A wanted band gap for AlGa5P2N4 (Cm), reached by changing the biaxial strain in the (001) plane

At which biaxial strain in the (001) plane does the band gap of AlGa5P2N4 (Cm) come to 0.20 eV? The tolerance is 0.01 eV. Runs are done with MS2 in VASP. Calculations can be done for -2, 0, +1 and +2 % and for no other settings.

The first run is at 0 %. It gives 0.15 eV.

This is too low. One run does not show which way to go, so a second run is made at -2 %. It gives 0.00 eV.

A straight line through the last two runs reaches the target at about +0.7 %. The nearest available setting is +1 %. It gives 0.20 eV.

The target was 0.20 eV. This result is within the tolerance. No further runs are needed.